Calculations with r2SCAN, done in VASP 6.6.1, are used to find the strain along the line at right angles to a shortest lattice vector under uniaxial stress at which the film height of In4TeSeS2 (single layer) comes to 5.580 Å, within a tolerance of 0.005 Å. For reference, the available settings are -2, -1, 0, +1 and +2 %, and no others.

Starting at -1 %, the calculation gives 5.624 Å.

The value is above the target, and a single run cannot tell the direction, so we try 0 % next. The result is 5.601 Å.

A linear estimate from the last two runs puts the target near +0.9 %. The closest setting that can be used is +1 %, and it gives 5.577 Å.

The value is now close enough to 5.580 Å, and the search ends after three runs.

For reference, the runs above are collected below in the order they were made.

| strain (%) | height (Å) |
|---|---|
| -1 | 5.624 |
| 0 | 5.601 |
| 1 | 5.577 |